Which share of K replaced by Na puts the lattice parameter c of K2BaSnO4 (C2/m) at 6.4990 Å, allowing 0.0040 Å either way? Runs with PBEsol in VASP provide the answer. The calculations could be run only at 0, 25, 50, 75 and 100 %.

A first run at 100 % returns 6.5816 Å. The first run sat at one end of the range of settings, and its result came out too high. That leaves settings on one side only. The next run, at 75 %, gives 6.5533 Å.

By a linear estimate, the target lies near 27 %. The next run uses the closest setting, 25 %. It returns 6.5116 Å. A straight line through the last two runs reaches the target at about 10 %. The nearest available setting is 0 %, which gives 6.4985 Å. The value falls within the tolerance. With four runs, the search is complete.